# Searching crystals that contain tin for a target band gap

Our task is to find, among 11 crystals that contain tin, a crystal with a band gap of 0.56 eV, within 0.07 eV. Each candidate is calculated in turn with PBEsol, using the unnamed plane-wave code. The mean atomic mass of each candidate is known beforehand and is listed below.

| candidate | structure | mean atomic mass (u) |
|---|---|---|
| SnSe | zinc blende | 98.84 |
| Cu2ZnSnS4 | I-4 | 54.93 |
| Cu2ZnSnSe4 | I-42m | 78.38 |
| SrSnS3 | cubic perovskite | 60.50 |
| SrSnSe3 | cubic perovskite | 88.65 |
| Zn2SnO4 | Imma | 44.78 |
| Ca3SnH2 | Cmcm | 40.16 |
| SnO2 | CdI2 type | 50.24 |
| SnSe2 | P3m1 | 92.22 |
| Sn4Pt | Ccce | 133.98 |
| ZrSnO3 | cubic perovskite | 51.59 |

Within crystals that contain tin, earlier results show that a smaller band gap is mostly found together with a higher mean atomic mass, and we let this guide the choice.

The first candidate is SnO2, and the calculation gives a band gap of 2.25 eV.

This is too high, so a crystal with a higher mean atomic mass is chosen next: SnSe2, with a mean atomic mass of 92.22 u. It gives 0.56 eV.

That falls within the tolerance, so the search ends here with this crystal after two runs.